Which biaxial strain in the (100) plane gives the maximum zone-centre phonon frequency without LO shift we want for SiGe (Amm2)

We want the biaxial strain in the (100) plane at which SiGe (Amm2) has a maximum zone-centre phonon frequency without LO shift of 517.0 cm⁻¹, to within 3.0 cm⁻¹. To find it we run Tersoff in LAMMPS at several settings. Only -1.2, 0, +1.2 and +2.4 % are available as settings for a run.

A first calculation at +1.2 % yields 483.4 cm⁻¹. Too low, but one point says nothing about the direction. A second run at −1.2 % gives 518.5 cm⁻¹. That is close enough to 517.0 cm⁻¹ to count, so the search ends after two runs. By interpolation between the runs, 517.0 cm⁻¹ exactly corresponds to about −1.10 %.